Let us find the biaxial strain in the (0001) plane at which CdCl2 (R-3m) reaches a band gap of 3.30 eV, to within 0.02 eV. We try settings one at a time, calculating each with VASP 6.6.1 at the PBE+D3(BJ) level. Only the settings 0, +1.5, +3 and +4.5 % are open to us, so we work with these.

As a starting point we take 0 %, which gives 3.43 eV.

We began at one end of the range and got a value above the target. The search can only continue in one direction now. Trying +3 % gives 3.18 eV.

Drawing a straight line through the last two points, we expect the target near +1.6 %. We run the closest setting, +1.5 %, and get 3.31 eV.

This is within the tolerance, so the search ends here.